The target is a band gap of 1.997 eV for GaP (zinc blende), with a tolerance of 0.020 eV. The setting to be varied is the biaxial strain in the (111) plane. All runs use G0W0@PBEsol in VASP 6.6.1. The crystal structures had been relaxed beforehand with PBEsol. Only the settings -3, -2, -1 and 0 % can be computed. Values between them are not available.

We begin at −2 %. The result is 1.890 eV. The result lies too low. A single run cannot tell us the direction. A second run at −3 % gives 1.741 eV. Drawing a straight line through the last two points, we expect the target near −1.3 %. The run at −1 %, the nearest setting, gives 1.985 eV. That value falls within the tolerance, and the search stops here.

The runs described so far are gathered in the table below, in their original order.

| strain (%) | band gap (eV) |
|---|---|
| −2 | 1.890 |
| −3 | 1.741 |
| −1 | 1.985 |